This entry searches 10 crystals that contain gallium for a formation energy of −0.59 eV/atom, within 0.03 eV/atom. Each candidate is calculated in turn with PBE in SIESTA 5.4.2. Earlier calculations provide these values of the mean nearest-neighbour distance:

```
candidate      structure  mean nearest-neighbour distance (Å)
BaGaSnH             P3m1                               2.2488
Mg3GaAs            Pm-3m                               2.7336
Zn4GaRe            F-43m                               2.6195
Mn2GaB2             Cmmm                               2.0207
Hf4ZnAl2Ga4Ag        P-1                               2.7617
ScGa2B3N6           P3m1                               1.7130
GaInS3                Cm                               2.4474
Al3Ga2In2As7       I-4m2                               2.5321
ScAlGaInN4            Pm                               1.9840
AlGaInP3              Cm                               2.4188
```

Earlier results for crystals that contain gallium show that a larger mean nearest-neighbour distance mostly goes with a higher formation energy. This guides the choice of candidates. The first candidate is AlGaInP3. Its formation energy comes out at −0.43 eV/atom. This is too high. A crystal with a smaller mean nearest-neighbour distance is next: BaGaSnH, with 2.2488 Å. It gives −0.59 eV/atom. This crystal is the one sought. The search ends.